Among 9 crystals of space group P6_3mc, we look for one whose mean nearest-neighbour distance lies within 0.0200 Å of 2.4272 Å. The calculations use UPET at the PET-OMAD-S+D3(BJ) level, one candidate at a time.

The mean atomic mass of each candidate is already known and is listed below.

| candidate | mean atomic mass (u) |
|---|---|
| NbBiC2 | 81 |
| ZnHgS2 | 83 |
| TiSiC2 | 25 |
| WSeS | 98 |
| WTeSe | 130 |
| Al2SeS | 41 |
| SrNiO3 | 39 |
| MoSeS | 69 |
| TiSi2C3 | 23 |

Among crystals of space group P6_3mc, a higher mean atomic mass has mostly gone with a larger mean nearest-neighbour distance in earlier results. The search uses this to decide which candidate to try.

The calculation for WTeSe, the first candidate, yields a mean nearest-neighbour distance of 2.5807 Å. As the value exceeds the target, a crystal with a lower mean atomic mass is chosen next. This is WSeS, at 98 u, and the result is 2.4303 Å. With this result inside the tolerance, the crystal sought has been found.